**Finding the biaxial strain in the (0001) plane at which MgScGaO4 (R3m) has the desired volume per atom**

Calculations with SevenNet-l3i5, run in SevenNet, are used to find the biaxial strain in the (0001) plane that gives MgScGaO4 (R3m) a volume per atom of 11.958 Å³ within 0.030 Å³. Runs can be carried out at the following settings only: -1.5, 0, +1.5 and +3 %.

Starting at 0 %, the result is 11.601 Å³. The value obtained is too low. Physically, stretching a crystal usually gives it more volume. The search accordingly proceeds to +3 %, with a result of 11.960 Å³. This value meets the tolerance, and no further runs are needed.